We have 15 crystals with the Heusler structure and want the one whose minimum optical phonon frequency is 226.6 cm⁻¹, give or take 5.0 cm⁻¹. Each candidate is calculated separately with PBE in CP2K.

For each candidate, the mean nearest-neighbour distance is known from earlier work. The table lists them.

```
candidate  mean nearest-neighbour distance (Å)
NbAlOs2                                   2.69
Al2RhRu                                   2.60
Al2CoCu                                   2.53
LiAg2Sn                                   2.91
IrWGe2                                    2.69
NbAlFe2                                   2.56
Al2CuAg                                   2.71
LiGa2Pt                                   2.68
Ti2NbPt                                   2.76
Li2CuSn                                   2.76
AlFe2W                                    2.53
LiAg2Ge                                   2.79
RuWGe2                                    2.68
PtWGe2                                    2.72
LiAg2Sb                                   2.94
```

For crystals with the Heusler structure, previous results suggest that the mean nearest-neighbour distance and the minimum optical phonon frequency tend to move in opposite directions. So a candidate with a larger mean nearest-neighbour distance is likely to have a lower minimum optical phonon frequency. The first candidate is Al2RhRu, and its minimum optical phonon frequency comes out at 205.8 cm⁻¹. We are below the target, so I chose NbAlFe2, which has a smaller mean nearest-neighbour distance (2.56 Å). The calculation gives 228.2 cm⁻¹. So this crystal is the one, found after two runs.